My target is a density of states near the Fermi level of 0.379 states/eV per atom for Al3Cu2Rh (Fmm2), with a tolerance of 0.005 states/eV per atom. I vary the pressure and calculate each setting with PBEsol in GPAW. My runs are restricted to 0, 2.5, 5 and 10 GPa.

At 5 GPa I get 0.355 states/eV per atom. The result lies below the target. To find out which way to go, I added a run at 0 GPa, with a result of 0.382 states/eV per atom.

Since this is within the tolerance, no further runs were needed. The runs, interpolated, give about 0.56 GPa as the setting for exactly 0.379 states/eV per atom.